Which of these 9 crystals of three elements reaches a volume per atom of 15.11 Å³, to within 0.70 Å³? Candidates were calculated one by one, PET-MAD-S 1.6 in UPET. The mean atomic mass of each candidate is already known:

\begin{tabular}{lr}
\hline
candidate & mean atomic mass (u) \\
\hline
In4Se3S3 (R32) & 79 \\
AlGa3Bi4 (P-43m) & 134 \\
MgCd4O5 (P6\_3mc) & 55 \\
Pb5Se2S3 (Imm2) & 129 \\
Sc3BN4 (Pm) & 25 \\
BiSbO4 (Cmcm) & 66 \\
Cs2AgBi (Cmcm) & 146 \\
Li2GaAu (F-43m) & 70 \\
HfNiSn (half-Heusler) & 119 \\
\hline
\end{tabular}

Previous results for crystals of three elements say that a higher mean atomic mass mostly means a larger volume per atom, at least within this group. The search relies on that.

I started with In4Se3S3. Result: 23.97 Å³. Since the value is too high, a lower mean atomic mass is needed. MgCd4O5, with 55 u, gives 15.38 Å³. That is close enough to 15.11 Å³ to be within the tolerance, so this crystal is the one sought.